Screening crystals that contain selenium for a given band gap

This section searches 11 crystals that contain selenium for one with a band gap of 1.452 eV within 0.050 eV. Each candidate's band gap is calculated in turn with r2SCAN0, using VASP 6.6.1. Note on method: the structures were relaxed with PBE ahead of, and independently of, the calculations reported here.

The search is guided by the mean atomic mass, which is already known for all candidates:

| candidate | structure | mean atomic mass (u) |
|---|---|---|
| Zn5TeSeS3 | R3m | 62.97 |
| Rb5AuSe3 | P-62m | 95.69 |
| Sc2Sb2Te3Se3 | Pm | 95.31 |
| NaCuSe | P4/nmm | 55.17 |
| ScBiSb2Te3Se3 | Pm | 111.72 |
| Zn7Te5Se2 | R3m | 89.54 |
| Sc2GeSe2S2 | Imm2 | 54.94 |
| Bi2Sb2Te3Se3 | Pm | 128.12 |
| Na2NiH4Se2O10 | P-1 | 22.45 |
| ZnHgSeS | R3m | 94.25 |
| Zn3CdSe2S2 | P3m1 | 66.33 |

Among crystals that contain selenium, a higher mean atomic mass has mostly gone with a smaller band gap in earlier results. This trend is used to choose which candidate to try.

A first calculation, for Zn7Te5Se2, returns 2.371 eV. This is too high, so a crystal with a higher mean atomic mass comes next: ScBiSb2Te3Se3, whose mean atomic mass is 111.72 u. It gives 1.957 eV. With the value above the target, a candidate with a higher mean atomic mass is needed, and Bi2Sb2Te3Se3 (128.12 u) gives 1.482 eV. This is the crystal that was sought, and the search ends here.